Finding the biaxial strain in the (001) plane that sets the in-plane stress of Pr2CuO4 (I4/mmm)

At what biaxial strain in the (001) plane does the in-plane stress of Pr2CuO4 (I4/mmm) reach 3.1 GPa, to within 0.3 GPa? We answer this with calculations using MACE-MPA-0 in MACE 0.3.16. The settings at which a run can be made are -1, -0.5, +0.5 and +1 %, and none besides.

At -0.5 % the calculation gives -1.6 GPa.
As the current value is too low and more stretching needs more tensile stress, the search moves to +0.5 %. This gives 1.6 GPa.
The straight line through the last pair of points crosses the target at about +0.97 %, so the next run is at +1 %, the nearest setting. It yields 3.1 GPa.
This is within the tolerance, so the search stops here.